Which pressure gives CsPbI3 (cubic perovskite) the wanted mean nearest-neighbour distance

At what pressure does the mean nearest-neighbour distance of CsPbI3 (cubic perovskite) reach 3.16 Å, within 0.01 Å? Calculations with LDA in Quantum ESPRESSO 7.5 answer this. The settings that can be computed are 0, 2, 4 and 6 GPa.

At 2 GPa, the first result is 3.23 Å. A value that is too high calls for a change of setting. It is known that pressure usually brings the atoms closer together. This points to 6 GPa. With 6 GPa, the value is 3.12 Å. The next setting comes from a straight line through the last two runs, which gives about 4.5 GPa. The nearest available choice is 4 GPa. The run there gives 3.17 Å. This lies close enough to the target of 3.16 Å. The search stops after three runs.